The aim is to set the biaxial strain in its plane so that Mg2SnBr6 (single layer) reaches a mean nearest-neighbour distance of 2.725 Å, to within 0.002 Å. Calculations with SevenNet-0 in SevenNet 0.13.0 are used for this. Bear in mind that the runs are limited to -3, -1.5, 0, +1.5 and +3 %.

A first calculation at 0 % gives 2.737 Å. The result so far is too high. Physics gives a guide here: stretching a crystal usually moves its atoms apart. Following it, we choose -3 % and obtain 2.719 Å. From the last two runs, a linear estimate gives roughly -2.0 %. The closest setting we can use is -1.5 %. There the value is 2.728 Å. We stop here with no setting found. Between the neighbours -3 % and -1.5 %, the results straddle 2.725 Å. Neither is within the tolerance. -1.5 % is nearest, giving 2.728 Å. A straight line through both results hits the target at around -2.0 %.